The task: find one of 10 films that contain iron whose net spin moment per atom is 2.377 μB, within 0.050 μB. We calculate candidates one by one with PBEsol in Quantum ESPRESSO.

Earlier work gives us the density of states near the Fermi level for all candidates. The table collects them.

| candidate | crystal structure | film | DOS within 0.2 eV of the Fermi level (states/eV per atom) |
|---|---|---|---|
| Fe3Pd(110) | Fm-3m | 6.2 Å | 1.00 |
| FeCo4(110) | I4/mmm | 5.2 Å | 1.25 |
| Fe2Ni(110) | I4/mmm | 8.6 Å | 0.98 |
| CrFe4(100) | C2/m | 17.2 Å | 0.87 |
| MnFe6(100) | C2/m | 4.4 Å | 1.35 |
| FeCo2(0001) | – | 12 Å, Co at the surface | 1.22 |
| FeNiB(110) | Fmmm | 5.3 Å | 0.74 |
| FeCoB(110) | Fmmm | 3.5 Å | 0.81 |
| SrFe2O3(100) | Cmmm | 7.7 Å | 0.59 |
| MnFe2(001) | Fmmm | 17.9 Å | 1.19 |

Earlier results for films that contain iron show that those with a higher density of states near the Fermi level mostly have a larger net spin moment per atom. We use this to guide the choice.

The first candidate is SrFe2O3(100). Its net spin moment per atom comes out as 1.000 μB. Too low. FeCo4(110) has a higher density of states near the Fermi level, 1.25 states/eV per atom. Its result is 1.962 μB. We need a higher value, so we move to a higher density of states near the Fermi level. MnFe6(100) has 1.35 states/eV per atom and gives 2.377 μB. This crystal fits the target of 2.377 μB. We end the search here.